The question is which thickness of a film with (100) faces brings the mean nearest-neighbour distance of Mg3Zn2O5 (C2/m) to 2.054 Å, within 0.007 Å. It is answered by PBE calculations carried out with VASP 6.6.1. Runs are available at 4.4, 8.7, 13.1 and 17.5 Å and at no intermediate or further settings.

The first calculation is done at 8.7 Å and gives 2.000 Å. This is too low. Since one run does not show which direction to go, a second run is made at 17.5 Å. It gives 2.057 Å. The result is within the tolerance, which ends the search. In total, two runs were needed.